Searching crystals of space group Cm for a target band gap

Among 12 crystals of space group Cm, the workflow searches for one with a band gap of 1.10 eV within 0.07 eV. The band gap is obtained from RPBE calculations in GPAW, one candidate at a time. The crystal structures used here were relaxed beforehand with PBE. The search is guided by the mean atomic mass, which is known for each candidate and listed here.

| candidate | mean atomic mass (u) |
|---|---|
| Si2Sn | 58.29 |
| ZnCdPb4O6 | 91.88 |
| CsRbSnI4Br2 | 111.61 |
| Zn3CdO4 | 46.57 |
| Ga3As2N | 62.17 |
| Ge2Bi2Te5 | 133.47 |
| Al2Ga2AsP3 | 45.16 |
| Li6La2SeC2S | 37.88 |
| Sc2HfSiO7 | 37.13 |
| Pb3TeSeS | 143.37 |
| GaInO3 | 46.51 |
| Ge5Pb3 | 123.09 |

Previous results for crystals of space group Cm point to a common trend, in which candidates with a higher mean atomic mass mostly have a smaller band gap. This trend is used to pick the next candidate.

Starting with Al2Ga2AsP3, the calculated band gap is 1.35 eV. To bring the value down, the next candidate should have a higher mean atomic mass. The choice is Zn3CdO4, at 46.57 u, which gives 0.42 eV. The result is below the target. The search therefore moves to a crystal with a lower mean atomic mass, GaInO3 (46.51 u), which gives 1.14 eV. This crystal is the one that was looked for, so the search ends here.